The search covers 10 crystals of four elements, of which one with a volume per atom of 14.90 Å³, to within 0.80 Å³, is required. Each candidate is calculated individually with PET-OMAD-S+D3(BJ) in UPET 0.3.1.

For each candidate, the mean atomic mass is already available and is listed below.

| candidate | structure | mean atomic mass (u) |
|---|---|---|
| Mg2Cd2Te3Se | Cm | 91.90 |
| In6SbAsP4 | Cm | 84.12 |
| GaBAsN | P-6m2 | 42.37 |
| Sc3AlInN5 | Cm | 34.67 |
| GaAg2BTe4 | I-4 | 100.83 |
| AlB3Sb2As2 | Cmm2 | 56.60 |
| Mg2HgTe2Se | P3m1 | 97.23 |
| CsKPtF6 | F-43m | 53.45 |
| YSc2AlN4 | Cmmm | 32.73 |
| KLaTi2O6 | Amm2 | 36.97 |

Among crystals of four elements, a higher mean atomic mass has in earlier results mostly gone together with a larger volume per atom. The search draws on this tendency.

Mg2Cd2Te3Se is calculated first and gives 30.82 Å³.

Since the value exceeds the target, the next candidate should have a lower mean atomic mass. The choice falls on KLaTi2O6 (36.97 u), which gives 11.67 Å³.

A straight line through the last two results places the target at a mean atomic mass of about 46.23 u. Of the remaining candidates, GaBAsN comes closest, with 42.37 u, and gives 15.31 Å³.

Accordingly, this is the crystal that was looked for, and no further candidates need be examined.